Selecting from crystals that contain antimony by estimated Vickers hardness

The task: find one of 11 crystals that contain antimony whose estimated Vickers hardness is 5.23 GPa, within 0.06 GPa. We calculate candidates one by one with PET-MAD-S 1.6 in UPET 0.3.1.

Here is the formation energy of each candidate, as known from earlier calculations.

```
candidate	formation energy (eV/atom)
AlIn4Sb3As2 (Cm)	-0.296
Al3In3Sb2AsP3 (Aem2)	-0.403
In8SbAs6P (Cm)	-0.348
Al4Sb3As (Amm2)	-0.323
GaIn2Sb2As (Cm)	-0.274
Al3Ga4InSb8 (R3m)	-0.239
Al5InSbAs5 (Pm)	-0.491
Ga5In3Sb8 (P3m1)	-0.205
AlIn2SbP2 (Imm2)	-0.339
Ga3SbAsP (Cm)	-0.366
AlGa3Sb4 (P-4m2)	-0.242
```

The choice follows a trend from earlier results for crystals that contain antimony: a higher formation energy mostly comes with a lower estimated Vickers hardness.

The search begins with AlIn4Sb3As2, at an estimated Vickers hardness of 3.50 GPa. The result lies below the target. The next candidate needs a lower formation energy. We take Al5InSbAs5 (−0.491 eV/atom) and get 5.19 GPa. This crystal meets the target. No further calculation is needed.